Runs with PBEsol in VASP 6.6.1 are used to locate the share of Zr replaced by Nb at which the density of ZrC (rock salt) equals 7.34 g/cm³, within 0.06 g/cm³. Runs can be set up at 0, 25, 50, 75 and 100 %. Intermediate settings are not possible.

Run 1, at 0 %, gives 6.73 g/cm³. The starting setting was the end of the available range, and its value was too low. The search can move in one direction only. Next: 50 %, giving 7.32 g/cm³. The target was 7.34 g/cm³, and this result is within tolerance. Done.